## Density of TaSi (P6_3/mmc) as a function of pressure

The pressure required for TaSi (P6_3/mmc) to have a density of 8.49 g/cm³, within a tolerance of 0.01 g/cm³, is found through a series of MACE-MPA-0 calculations in MACE. Calculations are available only at the settings 0, 1.5, 3 and 4.5 GPa.

At 0 GPa, the initial run gives 8.32 g/cm³. It is known that pressure raises the density. As the result so far is too low, the search moves to 1.5 GPa, where the value is 8.41 g/cm³.

A straight line through the last two runs reaches the target at about 2.8 GPa. The nearest available setting is 3 GPa, which gives 8.49 g/cm³. This satisfies the tolerance, which concludes the search.